## Search over pressure for a target mean nearest-neighbour distance in AlGaCO (P3m1)

This section determines the pressure that gives AlGaCO (P3m1) a mean nearest-neighbour distance of 1.898 Å, within 0.003 Å, from PBEsol calculations in Quantum ESPRESSO. The available settings are limited to 0, 5, 10, 15 and 20 GPa.

A first run at 0 GPa gives a value of 1.917 Å. The current value is too high. Since pressure usually brings the atoms closer together, the next run uses 10 GPa and gives 1.886 Å. From a straight line through the two most recent runs, the target lies at roughly 6.1 GPa. At 5 GPa, the closest available setting, we find 1.900 Å. The result meets the target of 1.898 Å within the tolerance, so the search stops after three runs.